For MgSnO2 (P4mm), the pressure giving a minimum direct gap of 2.347 eV within 0.008 eV is located with r2SCAN+D3(BJ) calculations in GPAW. Calculations can be carried out only at 0, 2, 4, 6 and 8 GPa.

The first run, at 0 GPa, gives 2.476 eV. The opening run at the outermost setting gave too high a value. The search was accordingly continued on the only side left, with 2 GPa, for which 2.409 eV was obtained. From a straight line through the last two results, the target is expected at about 3.9 GPa. The run at 4 GPa, the nearest possible, gives 2.380 eV. Linear estimation from the last two runs gives about 6.3 GPa. The run is made at 6 GPa, the closest available, with the result 2.345 eV. The target of 2.347 eV is thus met within the tolerance, and the search is concluded after four runs.